**Lattice parameter a of ZrTi2SnO8 (Pmm2) tuned by pressure**

Aim of this series: the pressure giving ZrTi2SnO8 (Pmm2) a lattice parameter a of 3.4582 Å within 0.0010 Å, found from runs with PW91 in SIESTA 5.4.2. Only the settings 0, 3, 6 and 9 GPa were available for runs.

Started at 3 GPa. Result: 3.4790 Å. Result too high. Because pressure usually shortens the lattice parameters, the search moved to 9 GPa, which returned 3.4585 Å. The search ended here, since the result was inside the tolerance. Total: two runs.